## Finding the thickness of a film with (100) faces that gives NiSi (Pnma) a chosen density of states at the Fermi level

The question here is which thickness of a film with (100) faces sets the density of states at the Fermi level of NiSi (Pnma) to 0.8 states/eV per atom, within 0.1 states/eV per atom, and we answer it with PBEsol calculations in the unnamed code. The available settings are 5.1, 7.6, 10.2 and 12.7 Å, and no others.

The search begins at 12.7 Å, where the result is 0.4 states/eV per atom. A first result below the target at the outermost setting leaves only one direction open. The search therefore turns to 10.2 Å and finds 0.5 states/eV per atom. This moves toward the target without reaching it, so the next run lies further on, at 7.6 Å. It gives 0.6 states/eV per atom. The last step goes the right way but not far enough, so we continue to 5.1 Å and obtain 0.8 states/eV per atom. This is close enough to the target of 0.8 states/eV per atom, which ends the search after four runs.